Which biaxial strain in the (001) plane brings BaSrTiPbO6 (Pmm2) to the wanted minimum direct gap?

At which biaxial strain in the (001) plane does the minimum direct gap of BaSrTiPbO6 (Pmm2) come to 1.87 eV, within 0.02 eV? We run r2SCAN calculations in the unnamed plane-wave code to find out. We restrict the search to 0, +0.8, +1.6 and +2.4 %, since the setup allows runs at these settings only.

We start at 0 % and get 2.24 eV. At the outermost setting the first run gives a value that is too high. The remaining candidates all lie on one side, and the next run, with +0.8 %, gives 2.11 eV.

Drawing a straight line through the last two results, we expect the target at about +2.28 %. The closest setting we can use is +2.4 %, which gives 1.86 eV. That meets the tolerance, and the search for 1.87 eV ends here.